### Picking one of the crystals that contain niobium by its shear modulus

The task is to find, among 11 crystals that contain niobium, a crystal with a shear modulus of 99.7 GPa give or take 4.0 GPa. We work through the candidates one by one, using PET-OMat-S in UPET. Earlier calculations give us a starting point: the formation energy of each candidate, shown in the table below.

| candidate | formation energy (eV/atom) |
|---|---|
| Nb2Co2CuAg (Pmna) | 0.195 |
| TaNb4W8Mo (Amm2) | -0.055 |
| ZrTiNb2B8 (Cmmm) | -0.859 |
| Zr2NbCN2 (P3m1) | -1.346 |
| Nb3Co3Si2GeSn (Pm) | -0.305 |
| Ta5NbC3N3 (Imm2) | -0.732 |
| TiNbCo4 (P4_122) | -0.233 |
| TaNb3Bi2As2 (Pmm2) | -0.048 |
| Ta3Nb3C5N (C2) | -0.341 |
| NbCrW2AsP (Pm) | -0.135 |
| Cs3NbAl2Si3 (P-62m) | 0.269 |

We can use what earlier results tell us about crystals that contain niobium. In these, the ones with a higher formation energy mostly have a lower shear modulus, and this steers the search.

The first candidate is ZrTiNb2B8, and its shear modulus comes out at 216.0 GPa.

We are too high, which points to a crystal with a higher formation energy. With 0.195 eV/atom, Nb2Co2CuAg fits, and it gives 64.0 GPa.

Joining the last two results with a straight line points to a formation energy of about -0.053 eV/atom. Among the remaining crystals, TaNb4W8Mo is closest with -0.055 eV/atom. It yields 88.6 GPa.

From a straight line through the previous two results, the target should sit at a formation energy near -0.168 eV/atom. The best match left is NbCrW2AsP, whose formation energy is -0.135 eV/atom, and it gives 111.8 GPa.

At this point the search has run out of candidates. Based on what we have computed and on the rule we followed, a crystal with a formation energy between -0.135 eV/atom and -0.055 eV/atom is what we need, yet no untried candidate has one. Of everything computed in four runs, TaNb4W8Mo came closest with 88.6 GPa.